To find the strain along [001] under uniaxial stress for which the mean nearest-neighbour distance of ScAlInN3 (Imm2) is 2.115 Å (within 0.001 Å), I ran a series of PBEsol calculations in GPAW 26.7.0. Only -1.5, -1, -0.5 and 0 % can be used as settings.

At 0 %, the first calculation yields 2.126 Å. I found the value to be too high. As stretching a crystal usually moves its atoms apart, the next setting to try was -0.5 %, and it gave 2.122 Å. A straight line through the last two runs reaches the target at about -1.37 %. The nearest available setting is -1.5 %, which gives 2.115 Å. That is close enough to the target of 2.115 Å, and no further runs were needed.